For ZnSiN2 (R3m), the lattice parameter c depends on pressure. The aim is a value of 15.34 Å, within 0.02 Å. The calculations are done with PBEsol in the unnamed plane-wave code. The settings at which a calculation may be performed are restricted to 0, 5, 10 and 15 GPa.

Start at 0 GPa. The result is 15.48 Å. So far the result was too high. It is known that pressure usually shortens the lattice parameters. That pointed to 5 GPa as the next setting. The run gave 15.35 Å. This is within the tolerance. The search ends here.